### The lattice parameter a of Ga2CuPSe2 (I-4m2) versus the share of Se replaced by S, and where it meets the target

At what share of Se replaced by S does Ga2CuPSe2 (I-4m2) get a lattice parameter a of 3.80 Å, within 0.01 Å? Calculations with PBEsol in the unnamed code answer that. The available runs are at 0, 25, 50, 75 and 100 %, and computing at any other setting was not possible.

First try: 0 %, which gives 3.89 Å.

With the first run at the end of the range already too high, the search could only move one way. Running 50 % gave 3.83 Å.

Linearly, the last two runs point to about 75 %. I used 75 %, the nearest setting, and got 3.80 Å.

That is within tolerance of the target, so the search stops here.

Here are all the runs described above, in the order I made them:

```
share replaced (%)	a (Å)
0	3.89
50	3.83
75	3.80
```